### Tuning the birefringence of AgCl (rock salt) through the biaxial strain in the (111) plane

We determine, through calculations with PBE in VASP 6.6.1, the biaxial strain in the (111) plane at which the birefringence of AgCl (rock salt) equals 0.0183 within 0.0030. Only the settings -3, -2, -1 and 0 % were available for the calculations, and any answer must be drawn from them.

The first run, at -2 %, gives 0.0357. Since the value is too high and one point gives no direction, we try 0 % next, which yields 0.0000.

The straight line through the two latest points crosses the target at about -1.0 %, and the nearest available setting, -1 %, yields 0.0179. With 0.0179 at -1 %, the target of 0.0183 is met, and the search ends after three runs.

For reference, the runs discussed so far are gathered below in the sequence in which they were performed.

| strain (%) | birefringence, extraordinary less ordinary index |
|---|---|
| -2 | 0.0357 |
| 0 | 0.0000 |
| -1 | 0.0179 |